Searching films with (11-20) faces for a target electron affinity

Search over 9 films with (11-20) faces for an electron affinity of 3.6 eV within 0.1 eV. Method: HSE06 in VASP, one candidate per run. Structures: relaxed with PBE before these calculations.

Band gap for each candidate, from earlier calculations:

| candidate | crystal structure | film | band gap (eV) |
|---|---|---|---|
| Zn2SeS(11-20) | P3m1 | 5.9 Å | 3.53 |
| SiPbC2(11-20) | P3m1 | 5.1 Å | 0.79 |
| NaCr2AgSe4(11-20) | – | 8 Å, Ag at the surface | 0.89 |
| Mg2SeS(11-20) | P3m1 | 8.3 Å | 3.95 |
| B2PN(11-20) | R3m | 8.7 Å | 1.15 |
| Al2PN(11-20) | R3m | 3.4 Å | 3.56 |
| ZnGeN2(11-20) | R3m | 6.4 Å | 1.69 |
| LuYSe2F2(11-20) | R-3m | 4.0 Å | 3.71 |
| Ba2ScTaS6(11-20) | R-3 | 7.1 Å | 2.34 |

Earlier results for films with (11-20) faces show that those with a larger band gap mostly have a smaller electron affinity. This guides the choice. The first candidate is Ba2ScTaS6(11-20), with an electron affinity of 4.2 eV. To come down, the search turns to a larger band gap: Al2PN(11-20) (band gap 3.56 eV) yields 2.9 eV. The result is too low. Zn2SeS(11-20), with the smaller band gap of 3.53 eV, follows and gives 3.2 eV. No remaining candidate lies in the required band gap window of 2.34 eV to 3.53 eV, which follows from the results and the rule that guided the search. The search therefore stops here, after three runs. Closest was Zn2SeS(11-20), at 3.2 eV.